It is asked which of 11 crystals of three elements has an elastic constant C12 of 134.47 GPa, within 4.00 GPa. The elastic constant C12 is calculated with SevenNet-l3i5 in SevenNet 0.13.0 for one candidate at a time. The table below lists the volume per atom of the candidates, as obtained in earlier calculations.

| candidate | structure | volume per atom (Å³) |
|---|---|---|
| SrSb2O6 | P-31m | 15.05 |
| ErYCu2 | Heusler | 20.64 |
| InCuSn | P3m1 | 22.41 |
| Ag2BC2 | I4/mmm | 12.76 |
| Mg4Zn3O7 | R-3m | 9.88 |
| MgZnSe2 | R-3m | 20.21 |
| Zr3Hf2O10 | R-3m | 11.19 |
| Si3Sn4C | P3m1 | 25.05 |
| Pd3IrSi4 | P4mm | 14.52 |
| Fe2BiP | P-6m2 | 16.06 |
| TiCuSb | P6_3/mmc | 16.88 |

The selection makes use of the observation, from earlier results for crystals of three elements, that a larger volume per atom is mostly accompanied by a lower elastic constant C12.

As the first candidate, SrSb2O6 is taken. Its elastic constant C12 comes out as 95.83 GPa.

To raise the result, a crystal with a smaller volume per atom is required, and Zr3Hf2O10, with 11.19 Å³, is selected. It gives 154.82 GPa.

If the last two results are joined by a straight line, the target corresponds to a volume per atom of about 12.52 Å³. Among the remaining crystals, Ag2BC2, at 12.76 Å³, lies nearest. It yields 133.10 GPa.

The result lies within the tolerance of the target, so this is the crystal that was looked for, and the search is concluded after three runs.